## A target minimum direct gap among crystals of space group R3m

We look for a minimum direct gap of 3.154 eV, to within 0.100 eV, among 12 crystals of space group R3m, calculating the candidates one by one with LDA in CP2K 2026.2. The calculations start from structures that had already been relaxed with PBEsol. Each candidate comes with a known mean atomic mass, as listed below.

\begin{tabular}{lr}
\hline
candidate & mean atomic mass (u) \\
\hline
AlGaB3N5 & 19.9 \\
ScB4N5 & 15.8 \\
Al3In2Sb5 & 91.9 \\
Y5Ga2N7 & 48.7 \\
Ga5As4P & 67.9 \\
Al3In2P5 & 46.5 \\
Al4InSb5 & 83.2 \\
Zn5SeS4 & 53.4 \\
MgScGaO4 & 29.0 \\
Al3In2N5 & 38.1 \\
Al3In2As5 & 68.5 \\
ZrSiC2 & 35.8 \\
\hline
\end{tabular}

For crystals of space group R3m, earlier results suggest that the minimum direct gap is mostly smaller where the mean atomic mass is higher. We let this guide the search.

Starting with Al3In2Sb5, we get 0.506 eV.

Since this falls short, the next candidate should have a lower mean atomic mass. We take MgScGaO4, with 29.0 u, and get 3.221 eV.

This is the crystal we were looking for, and the search ends here.